At which biaxial strain in the (001) plane does the mean nearest-neighbour distance of KLaSn2O6 (P4/mmm) reach 2.2177 Å, within 0.0008 Å? We answer this with calculations using MACE-MPA-0 in MACE 0.3.16. Only the settings 0, +0.5, +1 and +1.5 % can be used for the runs, so we have to pick from this list.

The first run, at +0.5 %, gives 2.2116 Å. The value so far is too low. Since stretching a crystal usually moves its atoms apart, the next run uses +1.5 %, and it gives 2.2195 Å. The target is somewhere between the results at +0.5 % and +1.5 %. A run at +1 %, between them, gives 2.2155 Å. The settings +1 % and +1.5 % are neighbours, and the target of 2.2177 Å lies between their results, but neither result is within the tolerance. The closest is +1.5 %, with 2.2195 Å. A straight line between the two results reaches the target at about +1.27 %.